The task is to pick, from 11 films that contain strontium, a crystal whose surface energy is 0.434 J/m², within 0.030 J/m². The surface energy is computed with MACE-MPA-0 in MACE, one candidate after another.

The table below lists the mean nearest-neighbour distance of each candidate, as known from earlier calculations.

```json
[
  {"candidate": "SrSnP(110)", "crystal structure": "P4/nmm", "film": "9.2 Å", "mean nearest-neighbour distance (Å)": 2.6733},
  {"candidate": "BaSrHf2O6(100)", "crystal structure": "I-42m", "film": "11.6 Å", "mean nearest-neighbour distance (Å)": 2.1531},
  {"candidate": "Sr2N(11-20)", "crystal structure": "R-3m", "film": "9.5 Å", "mean nearest-neighbour distance (Å)": 2.4303},
  {"candidate": "Sr2HfTiO6(100)", "crystal structure": "I4/m", "film": "5.6 Å", "mean nearest-neighbour distance (Å)": 2.0224},
  {"candidate": "Sr2CdPt2(100)", "crystal structure": "Immm", "film": "6.8 Å", "mean nearest-neighbour distance (Å)": 2.8458},
  {"candidate": "BaSrCuO3(100)", "crystal structure": "C2/m", "film": "13.0 Å", "mean nearest-neighbour distance (Å)": 2.1848},
  {"candidate": "SrCu2Ge2(100)", "crystal structure": "I4/mmm", "film": "6.3 Å", "mean nearest-neighbour distance (Å)": 2.6062},
  {"candidate": "Sr2ZrHfO6(100)", "crystal structure": "I4/m", "film": "11.5 Å", "mean nearest-neighbour distance (Å)": 2.1418},
  {"candidate": "Sr3Hg2(100)", "crystal structure": "P4/mbm", "film": "13.7 Å", "mean nearest-neighbour distance (Å)": 3.3864},
  {"candidate": "Sr2RuMoO6(100)", "crystal structure": "I4/m", "film": "11.2 Å", "mean nearest-neighbour distance (Å)": 2.0780},
  {"candidate": "BaSrBi(010)", "crystal structure": "Imm2", "film": "10.4 Å", "mean nearest-neighbour distance (Å)": 3.4986}
]
```

For films that contain strontium, earlier results show that those with a larger mean nearest-neighbour distance mostly have a lower surface energy. That helps decide which candidate to try next.

The first candidate is Sr2CdPt2(100), with a surface energy of 0.714 J/m².

Since the result is too high, I moved to a crystal with a larger mean nearest-neighbour distance, namely Sr3Hg2(100) (3.3864 Å), which gives 0.428 J/m².

This crystal matches the target within tolerance, which ends the search.